**Finding the isotropic strain for a target volume per atom in TiSi2 (Fddd)**

Target: a volume per atom of 13.03 Å³ ± 0.10 Å³ for TiSi2 (Fddd), by adjusting the isotropic strain. Calculations: PBE, the unnamed code. Only the settings -5.34, -5.29, -2.69 and 0 % are available for runs.

A first run at 0 % yields 14.16 Å³. A stretched lattice has more volume per atom. With the value so far too high, the search continues at −2.69 %, which yields 13.06 Å³. This meets the target of 13.03 Å³ within tolerance, and the search ends after two runs in total.